Dependence of the density of states near the Fermi level of FeCo8S8 (Fm-3m) on share of S replaced by Se

The question addressed is at which share of S replaced by Se the density of states near the Fermi level of FeCo8S8 (Fm-3m) comes to 0.539 states/eV per atom, within 0.006 states/eV per atom. It is answered with PBE calculations in GPAW 26.7.0. The crystal structures had been relaxed beforehand with PBEsol. Runs are restricted to 0, 37.5, 50, 75 and 100 %.

A value of 0.437 states/eV per atom results from the initial run at 0 %. The first run was made at one end of the available settings, and its value was too low. Only settings on one side remain, so 50 % was run next. It gave 0.524 states/eV per atom. The direction of the last step was correct, though not sufficient. At 75 %, further along, 0.552 states/eV per atom is obtained. No setting gives a result within the tolerance. The target of 0.539 states/eV per atom lies between the results for the neighbouring settings 50 % and 75 %, but neither is close enough. The closest is 75 %, with 0.552 states/eV per atom. A straight line between the two results reaches 0.539 states/eV per atom at about 63 %.